Calculations with PBE+D3(BJ) in VASP 6.6.1, done one candidate at a time, are used to find which of 14 point defects in crystals that contain molybdenum has a change in volume per atom of 1.253 % within 0.100 %. From earlier calculations, the distance to the site's neighbours of every candidate is already known:

```json
[
  {"candidate": "WMoTeS3", "crystal structure": "P3m1", "defect": "Bi-doped, cell of 36 atoms", "mean distance to neighbours (Å)": 2.9037},
  {"candidate": "MoTeSe", "crystal structure": "P-3m1", "defect": "Bi-doped, cell of 24 atoms", "mean distance to neighbours (Å)": 2.8358},
  {"candidate": "NbMoSe4", "crystal structure": "P-6m2", "defect": "Bi-doped, cell of 24 atoms", "mean distance to neighbours (Å)": 2.7830},
  {"candidate": "ZrNbMo2S8", "crystal structure": "P3m1", "defect": "Fe-doped, cell of 36 atoms", "mean distance to neighbours (Å)": 2.3324},
  {"candidate": "Mo2SeS3", "crystal structure": "Pmm2", "defect": "Sb-doped, cell of 24 atoms", "mean distance to neighbours (Å)": 2.7635},
  {"candidate": "TiMoSeS3", "crystal structure": "P3m1", "defect": "Cl-doped, cell of 24 atoms", "mean distance to neighbours (Å)": 2.5116},
  {"candidate": "Mo4TeSe5S2", "crystal structure": "P3m1", "defect": "20% Cl", "mean distance to neighbours (Å)": 2.5820},
  {"candidate": "ReMo3Se2S6", "crystal structure": "Cm", "defect": "8.33% Cl", "mean distance to neighbours (Å)": 2.6865},
  {"candidate": "W3MoSe5S3", "crystal structure": "P3m1", "defect": "I-doped, cell of 36 atoms", "mean distance to neighbours (Å)": 2.7945},
  {"candidate": "WMoSe4", "crystal structure": "P-6m2", "defect": "Sb-doped, +2.4% biaxial strain in the (0001) plane, cell of 24 atoms", "mean distance to neighbours (Å)": 2.6725},
  {"candidate": "WMoP2Cl2", "crystal structure": "P3m1", "defect": "O-doped, cell of 24 atoms", "mean distance to neighbours (Å)": 2.0441},
  {"candidate": "VMo3S8", "crystal structure": "P-6m2", "defect": "12.5% Br", "mean distance to neighbours (Å)": 2.5063},
  {"candidate": "TaW2MoSe8", "crystal structure": "Pmm2", "defect": "Bi-doped, cell of 24 atoms", "mean distance to neighbours (Å)": 2.8990},
  {"candidate": "MoS2", "crystal structure": "P6_3/mmc", "defect": "I-doped, +1% biaxial strain in the (0001) plane, cell of 24 atoms", "mean distance to neighbours (Å)": 2.7787}
]
```

For point defects in crystals that contain molybdenum, earlier results show that the change in volume per atom is mostly larger where the distance to the site's neighbours is larger. This rule guides which candidate comes next.

Starting with Bi-doped TaW2MoSe8 gives 1.518 %. With the result too high, Bi-doped MoTeSe is chosen for its smaller distance to the site's neighbours of 2.8358 Å. It returns 1.206 %. That value meets the target of 1.253 %, so this crystal is the one looked for.